## Adjusting biaxial strain in the (0001) plane to reach a target density in NaCoO2 (R-3m)

At which biaxial strain in the (0001) plane does the density of NaCoO2 (R-3m) reach 4.966 g/cm³, within 0.010 g/cm³? Calculations with r2SCAN in VASP answer the question. Calculations are available only at -2, -1, 0, +1 and +2 %.

A first run at 0 % yields 5.098 g/cm³. So far the value is too high. It is known that stretching a crystal usually lowers its density, and this points to +2 % as the next setting. The calculation there gives 4.963 g/cm³.

That is within the tolerance: +2 % gives 4.963 g/cm³. In all, two runs were needed. An interpolation between runs places exactly 4.966 g/cm³ at about +1.96 %.